The question is which of 10 crystals that contain magnesium has a volume per atom of 13.468 Å³, within 0.800 Å³. The volume per atom is calculated with PBE in Quantum ESPRESSO 7.5, one candidate at a time. The table gives the known mean atomic mass of each candidate.

```
candidate       structure  mean atomic mass (u)
RbKMg2F6            Fm-3m                    29
LiMgN        half-Heusler                    15
Mg3Zn2CdO6           P3m1                    34
Mg2SiSn2O8           C2/m                    34
Mg2ZnAu3             R-3m                   117
MgCr4O8             F-43m                    28
Mg2Cd2Te3Se           R3m                    92
RbMgCl3          P6_3/mmc                    43
MgCdAg2           Heusler                    88
Mg3HgTe3S            P3m1                    86
```

Earlier results for crystals that contain magnesium show that those with a higher mean atomic mass mostly have a larger volume per atom. I used this to choose the candidates.

First candidate: Mg3HgTe3S, giving 31.994 Å³.

The result is above the target, so I took LiMgN, with a lower mean atomic mass of 15 u. It gives 10.434 Å³.

A linear estimate through the last two results puts the mean atomic mass at about 25 u. The nearest remaining crystal, MgCr4O8 at 28 u, gives 11.148 Å³.

Too low. I moved to a higher mean atomic mass with Mg3Zn2CdO6 (34 u), which gives 12.984 Å³.

So this crystal is the one that was wanted, and no further candidates need to be checked.